A search among crystals of space group F-43m for a given density: progress report

This search covers 11 crystals of space group F-43m. The aim is a density of 4.32 g/cm³, with a tolerance of 0.20 g/cm³, and the density is computed with r2SCAN in VASP for one candidate at a time.

The following table lists the mean atomic mass of each candidate, known before the search.

\begin{tabular}{lr}
\hline
candidate & mean atomic mass (u) \\
\hline
SnSiO4 & 35 \\
Na2CdPb & 91 \\
SrLaTiFeO6 & 43 \\
TiMnIrGe & 92 \\
Mg2InPd & 67 \\
Mg2CdPb & 92 \\
GeSn5N8 & 56 \\
NaNdMgHg & 98 \\
Na4WMoO8 & 36 \\
MgSc4ZnS8 & 38 \\
MgIn2N2F2 & 46 \\
\hline
\end{tabular}

Among crystals of space group F-43m, a higher mean atomic mass has mostly gone together with a higher density in earlier results. That trend helps decide which candidate to try next.

We started with SnSiO4, which gives 2.64 g/cm³.

Too low. We therefore moved to a higher mean atomic mass and took GeSn5N8, with 56 u. It yields 7.29 g/cm³.

Drawing a straight line through the last two results, we expect the target at a mean atomic mass of roughly 43 u. SrLaTiFeO6, with 43 u, is the nearest remaining candidate and gives 5.88 g/cm³.

Too high. We therefore moved to a lower mean atomic mass and took Na4WMoO8, with 36 u. It yields 4.45 g/cm³.

This is within the tolerance, so this crystal is the one sought.